## The pressure at which ScN (rock salt) attains a prescribed minimum direct gap

The question considered here is which pressure brings the minimum direct gap of ScN (rock salt) to 1.21 eV, to within 0.01 eV. It is answered by calculations in VASP with r2SCAN. Runs were possible at 0, 5, 10, 15 and 20 GPa only, and the discussion below is confined to these settings.

Beginning at 0 GPa, the first run returns 1.30 eV.

The value obtained at the extreme setting used first is too high. This leaves only the settings on one side to be examined, beginning with 5 GPa, for which the calculation gives 1.26 eV.

A linear estimate based on the last two runs places the target near 11.2 GPa. The closest setting that can be used is 10 GPa, and there the result is 1.21 eV.

As this value is within the tolerance of the target, the search is concluded, having required three runs in total.